Among 11 crystals that contain zirconium, we look for a maximum zone-centre phonon frequency without LO shift of 315 cm⁻¹, with a tolerance of 20 cm⁻¹. The maximum zone-centre phonon frequency without LO shift is calculated with PBEsol in VASP, one crystal after another.

For each candidate the mean nearest-neighbour distance is already known from earlier calculations:

```
candidate   structure  mean nearest-neighbour distance (Å)
Zr2HfS6         P-3m1                               2.5303
ZrTiSn2O6        Pmm2                               1.9978
Mg2ZrTiO6        I4/m                               2.0083
ZrAlCu2       Heusler                               2.6740
LiZrPt2       Heusler                               2.7468
Ca2ZrO4        I4/mmm                               2.0832
ZrNiGe2        P4/nmm                               2.5532
ZrHfTi2O8       P-4m2                               1.9815
Ba3ZrHf2O9     P4/mmm                               2.2470
ZrO2         I4_1/amd                               2.0667
ZrZnAg2       Heusler                               2.8165
```

The choice is guided by a trend seen in earlier results for crystals that contain zirconium: a larger mean nearest-neighbour distance mostly means a lower maximum zone-centre phonon frequency without LO shift.

The search begins with ZrZnAg2. Its calculated maximum zone-centre phonon frequency without LO shift is 185 cm⁻¹. Too low, so we pick a smaller mean nearest-neighbour distance. For ZrAlCu2, with 2.6740 Å, we get 264 cm⁻¹. Linear estimation from the last two results points to a mean nearest-neighbour distance of about 2.5820 Å. Next is ZrNiGe2, closest at 2.5532 Å, giving 272 cm⁻¹. We need a higher value, so we choose Zr2HfS6 with its smaller mean nearest-neighbour distance of 2.5303 Å. It gives 324 cm⁻¹. This crystal is the one we were looking for.